The aim is to find the strain along [0001] under uniaxial stress at which the volume per atom of GeSn2Pb (P3m1) reaches 33.64 Å³, to within 0.03 Å³. Calculations with PET-MAD-S 1.6 in UPET are used for this. Only the following settings can be calculated: -3, -2, -1 and 0 %.

At 0 %, the first result is 33.79 Å³. So far the value is too high. It is known that stretching a crystal usually gives it more volume. Accordingly, -2 % is tried next and gives 33.45 Å³.

A linear estimate from the last two runs puts the target near -0.9 %. The closest setting available, -1 %, gives 33.64 Å³. The result is close enough to the target, and no further runs are needed.